# Search among films that contain sulfur for a target surface energy

This section searches 15 films that contain sulfur for a surface energy of 0.79 J/m², within 0.02 J/m². Each candidate is calculated in turn with PBEsol in VASP 6.6.1. The table shows the mean nearest-neighbour distance for each candidate. These values were obtained in earlier calculations.

```
candidate          crystal structure    film  mean nearest-neighbour distance (Å)
MgCdS2(11-20)                   P3m1   4.1 Å                               2.3935
NaBiSeS(11-20)                   R3m   4.1 Å                               2.6025
Hg4TeSeS2(010)                    Cm  10.8 Å                               2.5561
HgPbS2(11-20)                    R3m   8.2 Å                               2.5326
BaZrS3(11-20)                   P3m1   8.9 Å                               2.5564
ZnS(11-20)                  wurtzite  11.3 Å                               2.2794
Mg2Zn2SeS3(11-20)               P3m1   9.8 Å                               2.3438
PdPtS2(110)                     Pmm2  12.1 Å                               2.2732
Mg2ZnS3(11-20)                 P-3m1   7.3 Å                               2.3692
Na4SeS(101)                   P4/mmm   7.7 Å                               2.8166
ZrTiS4(010)                   P2_1/m   7.3 Å                               2.3158
AgAuS(100)                      Cmcm   6.7 Å                               2.4034
Pb4Te2SeS(010)                  C2/m   8.8 Å                               2.8581
Zn3Te2S(11-20)                  P3m1   8.3 Å                               2.4336
NbPS(001)                       Immm  11.9 Å                               2.4352
```

Among films that contain sulfur, a larger mean nearest-neighbour distance mostly goes with a lower surface energy. The search uses this to pick candidates.

1. The first candidate is Pb4Te2SeS(010). Its surface energy comes out as 0.34 J/m².
2. The value is below the target. The next candidate should have a smaller mean nearest-neighbour distance. NaBiSeS(11-20) has 2.6025 Å, and it gives 0.32 J/m².
3. The result for NaBiSeS(11-20) departs from the expected trend. The mean nearest-neighbour distance does not account for everything. Further candidates follow. With the value too low, the next choice is Mg2Zn2SeS3(11-20), which has a smaller mean nearest-neighbour distance of 2.3438 Å and gives 0.51 J/m².
4. Too low a value calls for a smaller mean nearest-neighbour distance. The next candidate is PdPtS2(110), at 2.2732 Å. The result is 0.80 J/m².

The target of 0.79 J/m² is reached within the tolerance. This crystal is the answer, found after four runs.